The aim is the biaxial strain in the (001) plane at which HfSnTe2Se2 (Pm) has a mean nearest-neighbour distance of 2.7585 Å (tolerance 0.0008 Å). Runs were done with rev-vdW-DF2 in VASP. The setting can only take the values -3, -2, -1 and 0 %.

Starting at −3 % gives 2.7536 Å.
Current result: too low. Stretching a crystal usually moves its atoms apart, so the correction points one way, and −2 % is the next run. It gives 2.7587 Å.
Within tolerance. The answer is −2 %, with 2.7587 Å (two runs in total).